# BaLiAs (P-6m2): in-plane stress controlled by biaxial strain in the (0001) plane

For BaLiAs (P-6m2), the biaxial strain in the (0001) plane is sought at which the in-plane stress equals -1.155 GPa within 0.200 GPa. All runs use PBE in VASP. Of all possible settings, only -2.4, -1.2, +1.2 and +2.4 % are covered by calculations.

The first run, at +1.2 %, gives 1.024 GPa.

The value so far is too high. Since more stretching needs more tensile stress, the next setting is -1.2 %, on the side this points to. It gives -1.117 GPa.

Here the result is close enough to -1.155 GPa to fall within the tolerance, which ends the search.